### Finding the right biaxial strain in the (001) plane for a target minimum direct gap in TiSn2Pb3O9 (Pm)

At which biaxial strain in the (001) plane does the minimum direct gap of TiSn2Pb3O9 (Pm) come to 2.790 eV, within 0.020 eV? I tried to answer this with HSE03 calculations in VASP. The geometries were relaxed beforehand, using PBEsol. I could only run the calculations at -0.8, 0, +0.8 and +1.6 %, so the answer has to come from those settings.

I started at 0 % and got 3.103 eV. The value is above the target. With only one point I cannot yet tell the direction, so my second run is at −0.8 %, giving 3.270 eV. Drawing a straight line through the last two results, I expect the target near +1.50 %. I ran the closest available setting, +1.6 %, and got 2.803 eV. That is close enough to the target of 2.790 eV, so the search ends after three runs.